This search concerns 12 crystals of space group R-3m, of which one with a minimum direct gap within 0.200 eV of 3.970 eV is to be found. Each candidate is evaluated separately in VASP with r2SCAN. The crystal structures used here had previously been relaxed with PBEsol.

The candidates and their previously known mean atomic masses are as follows.

```
candidate,mean atomic mass (u)
Sc2InBN4,34
GaInN2,53
Hf3Sn3N8,72
Ge3Sn3N8,49
RbLaS2,72
LiAlO2,16
LiGaO2,27
Ca2PI,60
B6P,14
NaInO2,42
LiInO2,38
Pb5Se2S3,129
```

Among crystals of space group R-3m, a higher mean atomic mass has mostly been found together with a smaller minimum direct gap in earlier results, and the search is guided accordingly. The search begins with LiGaO2, giving 5.001 eV. To bring the value down, the search moved to a higher mean atomic mass: NaInO2, with 42 u, gave 1.371 eV. A linear estimate from the last two points places the target near a mean atomic mass of 31 u. The closest remaining candidate is Sc2InBN4, at 34 u, which yielded 2.389 eV. After three runs, the search was concluded. According to the guiding rule and the values computed so far, a suitable crystal would be expected to have a mean atomic mass in the range from 27 u to 34 u. None of the remaining candidates lies in this range. Of the crystals examined, LiGaO2 came closest, with 5.001 eV.